## Selecting one of the crystals that contain tungsten by its longitudinal speed of sound

One at a time, candidates from 10 crystals that contain tungsten are calculated with PET-MAD-S 1.6 in UPET, until one shows a longitudinal speed of sound of 6.46 km/s within 0.10 km/s.

The following values of mean nearest-neighbour distance come from earlier calculations on the candidates.

| candidate | mean nearest-neighbour distance (Å) |
|---|---|
| Zr2WMo3N6 (Cm) | 2.176 |
| Ti2WMoC4 (C2/m) | 2.160 |
| NbW (Cmmm) | 2.787 |
| Zr2W3MoN6 (Cm) | 2.186 |
| WAs2 (Cmc2_1) | 2.476 |
| Nb3W5 (Im-3m) | 2.789 |
| TiWSi2 (Pmm2) | 2.609 |
| Ta2NbW3C5 (P1) | 2.170 |
| TiW2Si5Ge (I4mm) | 2.615 |
| BaW2S6 (C2/m) | 2.421 |

The choice is guided by a trend seen in earlier results for crystals that contain tungsten: those with a larger mean nearest-neighbour distance mostly show a lower longitudinal speed of sound.

The calculation for BaW2S6, the first candidate, gives 3.96 km/s. Since the value is too low, the search turns to a smaller mean nearest-neighbour distance, choosing Ti2WMoC4 (2.160 Å). It gives 7.31 km/s. On a straight line through the two latest results, the target corresponds to a mean nearest-neighbour distance near 2.226 Å. Next is Zr2W3MoN6, the closest of those left at 2.186 Å. It gives 6.48 km/s. With this result the target is met, and the search among the crystals is complete.